TiMn2 (P6_3/mmc): in-plane stress as a function of biaxial strain in the (0001) plane

A search was made for the biaxial strain in the (0001) plane that brought the in-plane stress of TiMn2 (P6_3/mmc) to -4.8 GPa, within 0.8 GPa, using calculations with PBE in Quantum ESPRESSO 7.5. The calculations were restricted to -2.4, -1.2, +1.2 and +2.4 %, and no other settings were available.

The initial setting was +1.2 %, for which 3.8 GPa was obtained.

The current value was too high, and because more stretching needs more tensile stress, the search turned to the side this implied. At -1.2 % the result was -4.3 GPa.

The value was within the tolerance, so the search concluded after two runs.